This problem asks for the biaxial strain in the (100) plane that brings the in-plane stress of LaZnPO (P4/nmm) to 0.475 GPa, within 0.100 GPa. Each run is a PET-OMAD-S calculation in UPET 0.3.1. Calculations can be carried out only at the following settings: -1, -0.5, +0.5 and +1 %.

The first run, at −0.5 %, gives −0.632 GPa.

It is known that more stretching needs more tensile stress. As the value so far is too low, the next setting lies on the side this indicates, and the run at +1 % gives 1.073 GPa.

A linear estimate from the last two results places the target at about +0.47 %. The closest setting available, +0.5 %, gives 0.531 GPa.

The result agrees with the target of 0.475 GPa within the tolerance, so the search is complete after three runs.